Candidates from 14 films with (100) faces are calculated one by one with r2SCAN in GPAW until one has an ionisation energy of 2.7 eV within 0.2 eV. Prior to these calculations, the structures were relaxed with PBE.

The band gap of each candidate, known from earlier calculations, is listed below.

```
candidate	crystal structure	film	band gap (eV)
SiGe(100)	Pnma	16.3 Å, H-capped	0.7
BeO(100)	P4_2/mnm	11.6 Å	6.5
Ga2O3(100)	C2/m	18.2 Å	2.6
AlGa4P5(100)	I-4	17.4 Å	1.4
Al2GaAs3(100)	Imm2	10.2 Å	1.1
Ga2BAs3(100)	Imm2	7.6 Å	0.8
GeO2(100)	rutile	11.2 Å	2.3
Pb6SeS5(100)	C2/m	12.8 Å	1.4
SiO2(100)	–	8 Å, O at the surface	5.4
In3AsP2(100)	I-4m2	8.5 Å	1.3
HfGeO4(100)	Cmmm	13.1 Å	1.5
Al4GaP5(100)	I-4	4.4 Å	0.9
AlGa2P2N(100)	Imm2	7.3 Å	0.8
K2PdAs2(100)	Cmcm	13.2 Å	0.5
```

Previous results for films with (100) faces link a larger band gap mostly to a higher ionisation energy, and the choice is based on this.

The search begins with HfGeO4(100), with an ionisation energy of 8.3 eV.

A smaller band gap should lower the result, so SiGe(100) (0.7 eV) is calculated next, giving 4.5 eV.

Being too high, the result calls for a smaller band gap. K2PdAs2(100), with 0.5 eV, gives 2.6 eV.

This is the crystal sought, and the search ends.